Using PET-OMAD-S in UPET, we calculate the longitudinal speed of sound of candidates from a set of 13 crystals of space group Cm, one at a time, until one lies within 0.20 km/s of 3.28 km/s. The following table gives the known mean atomic mass for each candidate.

| candidate | mean atomic mass (u) |
|---|---|
| Y2Sc3InN6 | 43 |
| In4SbAsP2 | 90 |
| AlGa6As5N2 | 61 |
| Sc2Al3GaN6 | 27 |
| Si8SnC3 | 32 |
| MgCd6Te6Se | 110 |
| YScIn2N4 | 52 |
| Ga6Sb5P | 88 |
| Cu2HgSnSeS3 | 78 |
| InB2Bi2As | 105 |
| Al4SbAsP2 | 46 |
| ZrHf3Si8 | 71 |
| ScAl2B5As8 | 47 |

Among crystals of space group Cm, a higher mean atomic mass mostly goes with a lower longitudinal speed of sound, according to earlier results. That helps us decide which candidate to try.

Our first candidate, Ga6Sb5P, gives a longitudinal speed of sound of 4.05 km/s. Too high. We pick In4SbAsP2, whose mean atomic mass is higher at 90 u, and obtain 4.07 km/s. The result for In4SbAsP2 breaks the rule of thumb, a reminder that the mean atomic mass is not the only factor. The search continues. Since the result is too high, the next candidate should have a higher mean atomic mass. We take InB2Bi2As (105 u) and get 3.75 km/s. To bring the result down, we choose MgCd6Te6Se, whose mean atomic mass of 110 u is higher. Its result is 3.23 km/s. This crystal meets the target of 3.28 km/s within the tolerance, so we stop after four runs.